This exercise looks for a maximum zone-centre phonon frequency without LO shift of 225 cm⁻¹, within 4 cm⁻¹, among 11 crystals of the Cu3Au type. Candidates are run one after the other with PBEsol in VASP.

The table below lists the volume per atom of each candidate from earlier calculations.

\begin{tabular}{lr}
\hline
candidate & volume per atom (Å³) \\
\hline
InSn3 & 26.30 \\
Pd3Ru & 14.20 \\
SrBi3 & 31.04 \\
ZrGa3 & 16.80 \\
Ag3Sn & 18.16 \\
CdAu3 & 17.53 \\
NaTl3 & 27.05 \\
Pd3Ir & 14.35 \\
Sc3In & 22.21 \\
MgSn3 & 24.93 \\
CaTl3 & 27.07 \\
\hline
\end{tabular}

For crystals of the Cu3Au type, earlier results link a larger volume per atom to a lower maximum zone-centre phonon frequency without LO shift in most cases. The choice of candidates follows this rule.

1. We start with NaTl3 and obtain a maximum zone-centre phonon frequency without LO shift of 142 cm⁻¹.
2. Since the value is below the target, the next choice is ZrGa3, whose volume per atom is smaller at 16.80 Å³. The result is 228 cm⁻¹.

This is the crystal the search was looking for.